Calculations with r2SCAN in VASP 6.6.1 determine the strain along [0001] under uniaxial stress at which AlIn3AsP3 (P3m1) has a mean nearest-neighbour distance of 2.5053 Å, to within 0.0007 Å. The available settings are limited to -0.75, 0, +0.75 and +1.5 %.

The first run, at 0 %, gives 2.4967 Å. The last result was too low. Given that stretching a crystal usually moves its atoms apart, +0.75 % is chosen next. It yields 2.5011 Å. From a straight line through the two latest results, the target is expected near +1.47 %. At +1.5 %, the nearest setting available, the result is 2.5058 Å. This is within tolerance. The search ends.